Among 13 films with (11-20) faces, a crystal is sought whose ionisation energy equals 5.303 eV, within 0.050 eV. Each candidate is calculated in turn with PBE in VASP 6.6.1.

For each candidate, the band gap is known from earlier calculations and is given here.

```
candidate           crystal structure                     film  band gap (eV)
Ga3AlN4(11-20)                   P3m1                    8.0 Å           1.78
Ga2SbAs(11-20)                   P3m1                    4.2 Å           1.51
Al4GaSb2As3(11-20)                R3m                    6.3 Å           0.22
Y2Al2SO5(11-20)                     –   11 Å, S at the surface           3.25
In5SbAsP3(11-20)                  R3m                    6.5 Å           0.61
Ga5SbAs2P2(11-20)                 R3m                    4.1 Å           1.54
Ga2InSbAs2(11-20)                P3m1                   10.7 Å           0.66
MgCd4Se5(11-20)                   R3m                    6.5 Å           1.64
CdHgSeS(11-20)                   P3m1                    4.3 Å           1.78
BeSe(11-20)                         –  11 Å, Se at the surface           3.12
SnGeSiC(11-20)                   P3m1                    7.5 Å           0.16
Si2Sn(11-20)                    P-3m1          4.1 Å, H-capped           1.98
Zn5Te3Se2(11-20)                  R3m                    6.4 Å           1.75
```

For films with (11-20) faces, earlier results indicate that the ionisation energy is mostly higher where the band gap is larger. This trend guides the choice.

Calculation begins with Al4GaSb2As3(11-20), which gives 5.085 eV.

Since the result falls short of the target, the next candidate is In5SbAsP3(11-20), with a larger band gap of 0.61 eV. Its result is 5.021 eV.

Contrary to the rule of thumb, In5SbAsP3(11-20) gives a value further from the target, which shows that the band gap is not the only factor. Further candidates are calculated. A larger band gap is needed after this low result, and Ga2InSbAs2(11-20), at 0.66 eV, is calculated next, giving 4.770 eV.

The result for Ga2InSbAs2(11-20) moved away from the target, against the rule of thumb, so the band gap is not all that determines the outcome. The search continues. Because the last result is too low, Ga2SbAs(11-20) is chosen next for its larger band gap, 1.51 eV. It yields 5.242 eV.

The last two results, on a straight line, point to a band gap near 1.62 eV. Among the candidates not yet calculated, MgCd4Se5(11-20) (1.64 eV) lies nearest and gives 5.720 eV.

Since the result exceeds the target, the next candidate is Ga5SbAs2P2(11-20), with a smaller band gap of 1.54 eV. Its result is 5.273 eV.

With this value inside the tolerance, the search is complete after six runs.